The aim is to find the biaxial strain in its plane that brings the mean nearest-neighbour distance of WSeS (single layer) to 2.470 Å, within 0.001 Å. We answer this with CHGNet 0.3.0 in the chgnet package. The available settings are limited to -1.5, -0.75, 0, +0.75 and +1.5 %.

The search begins at 0 %, which gives 2.465 Å. So far the result is too low. From physics, stretching a crystal usually moves its atoms apart. This points to +1.5 %, and the run gives 2.475 Å.

The last two runs define a straight line that meets the target at about +0.75 %. We therefore calculate at +0.75 %, the nearest option, which gives 2.470 Å. This value is within the tolerance, which ends the search.